This part of the data set asks at which share of S replaced by Se the band gap of La2S2O (Pnma) reaches 2.825 eV, within 0.030 eV. The answer comes from calculations with HSE06@PBE in GPAW. The geometries were not relaxed with the method used for the values here, but with PBEsol. Calculations exist at 0, 12.5, 50, 75 and 100 %. Settings in between were not run.

Starting at 50 %, the calculation gives 2.991 eV. Too high so far. A second point is needed to find the direction, and the run at 100 % gives 2.685 eV. From a straight line through the last two points, the target lies at about 77 %. The run at 75 %, which is closest to that, gives 2.828 eV. That lies close enough to the target of 2.825 eV, so no further runs are needed.

The following table gives each of these runs in turn, in the same order as they were carried out.

| share replaced (%) | band gap (eV) |
|---|---|
| 50 | 2.991 |
| 100 | 2.685 |
| 75 | 2.828 |